The task was to find the share of P replaced by As at which the bulk modulus of Cd2SiGeP4 (I-4) reached 75.8 GPa, within 0.7 GPa. This was determined with PET-OMAD-S calculations in UPET. Only the settings 0, 25, 50, 75 and 100 % were available for runs.

A first calculation at 50 % returned 68.7 GPa. Too low. A further run at 0 % was made to establish the direction and returned 76.2 GPa. This satisfied the target value, 75.8 GPa, within the tolerance. The search was stopped after two runs. For reference, interpolating between the runs gave about 2.7 % for exactly 75.8 GPa.